Among 13 crystals of space group I-42m, we look for one with a minimum direct gap of 1.9 eV, to within 0.1 eV. Candidates are calculated one after another with PBE in GPAW. For each candidate, the mean nearest-neighbour distance is already available from previous calculations:

| candidate | mean nearest-neighbour distance (Å) |
|---|---|
| SrCaZr2O6 | 2.19 |
| ZnIn2Se4 | 2.54 |
| InAgSi2O6 | 1.93 |
| NaMn2InS4 | 2.45 |
| KNbAg2S4 | 2.48 |
| Li3SbTe4 | 2.75 |
| NaMn2InTe4 | 2.77 |
| YScAl2O6 | 1.96 |
| LaLuAl2O6 | 2.01 |
| Rb3SbSe4 | 2.86 |
| YAl2BiO6 | 2.01 |
| ZrSn3O8 | 2.03 |
| NaMn2InSe4 | 2.58 |

In earlier results for crystals of space group I-42m, the mean nearest-neighbour distance and the minimum direct gap mostly move in opposite directions: a larger mean nearest-neighbour distance, a smaller minimum direct gap. This trend guides the search among the candidates.

We start with YScAl2O6. The result is 3.0 eV. The last result is too high, so the next candidate has a larger mean nearest-neighbour distance: SrCaZr2O6, with 2.19 Å. It gives 3.8 eV. Against expectation, SrCaZr2O6 moved the result away from the target. The mean nearest-neighbour distance alone does not determine the outcome. The search goes on. To lower the result, Li3SbTe4 is taken next, with a larger mean nearest-neighbour distance of 2.75 Å. It gives 0.8 eV. Fitting a straight line to the last two results gives a mean nearest-neighbour distance of roughly 2.54 Å. Of those left, ZnIn2Se4 (2.54 Å) is nearest, and its value is 0.8 eV. Too low, so a smaller mean nearest-neighbour distance is chosen: NaMn2InS4, at 2.45 Å. Result: 1.8 eV. The result is within the tolerance, so this is the crystal that was looked for.